This search goes through 10 crystals that contain hafnium for a transverse speed of sound of 2.87 km/s, within 0.08 km/s. PBE calculations in the unnamed code treat one candidate at a time. Candidates with their known mean atomic mass:

```
candidate   structure  mean atomic mass (u)
Hf3N4           Fd-3m                  84.5
CaHfAl2O6      P4/mmm                  36.9
HfTiSi2Ge2       F222                  71.3
SrHfAl2O6      P4/mmm                  41.6
HfPbO3         P4/mbm                  86.7
HfTiNi2O6          R3                  44.0
Hf3Ge3N8          P-6                  61.8
BaHfTi2O6      P4/mmm                  50.8
HfO2         fluorite                  70.2
Hf4SeS7           R3m                  84.8
```

In earlier results for crystals that contain hafnium, mean atomic mass and transverse speed of sound mostly move in opposite directions. A candidate with a higher mean atomic mass is therefore expected to have a lower transverse speed of sound. The first candidate is HfTiSi2Ge2, with a transverse speed of sound of 3.55 km/s. Too high. Next comes HfPbO3, with a higher mean atomic mass of 86.7 u. Result: 2.89 km/s. A match. Search finished after two runs.